## Screening crystals of space group Cm that contain phosphorus for a target minimum direct gap

The search covers 15 crystals of space group Cm that contain phosphorus for a minimum direct gap of 1.19 eV ± 0.05 eV. Each candidate is calculated separately with PBE in CP2K. Before the calculations, each structure was relaxed with PBEsol.

The candidates, with their known mean atomic mass:

| candidate | mean atomic mass (u) |
|---|---|
| Al4AsP3 | 34 |
| AlB5As2P4 | 30 |
| GaIn4AsP4 | 73 |
| Al7As3P4 | 38 |
| Al2In3As2P3 | 64 |
| B2PN | 17 |
| In7As3P4 | 82 |
| Al4Ga3As5P2 | 54 |
| AlGa3P2N2 | 41 |
| Ga7As3P4 | 60 |
| In6AsP5 | 77 |
| Al2In2As3P | 67 |
| AlGa4InP6 | 51 |
| AlGa5As2P4 | 54 |
| Al2Ga4AsP5 | 47 |

In earlier results for crystals of space group Cm that contain phosphorus, the mean atomic mass and the minimum direct gap mostly move in opposite directions. A candidate with a higher mean atomic mass is therefore expected to have a smaller minimum direct gap. The search starts with Al2In3As2P3: minimum direct gap is 0.94 eV. Al4Ga3As5P2 follows, chosen for its lower mean atomic mass of 54 u. Result: 1.54 eV. Estimating linearly, the target corresponds to a mean atomic mass of about 60 u. Ga7As3P4, at 60 u, is run next and gives 1.18 eV. The result lies within the tolerance, so the search stops at this crystal.